### The share of Cd replaced by Mg at which CdS (zinc blende) attains a given lattice parameter a

For CdS (zinc blende), the aim is a lattice parameter a of 5.880 Å, within 0.010 Å, by adjusting the share of Cd replaced by Mg. Each run is calculated with PET-OMat-S in UPET 0.3.1. No settings other than 0, 25, 50, 75 and 100 % were accessible to the calculations.

The search starts at 75 %, which gives 5.755 Å. This is too low, and a single run does not show which way to go, so a second run is made at 50 %. It gives 5.815 Å. Drawn through the last two runs, a straight line meets the target at about 23 %. The next run is at 25 %, the nearest setting, and gives 5.876 Å. This falls within the tolerance, which concludes the search.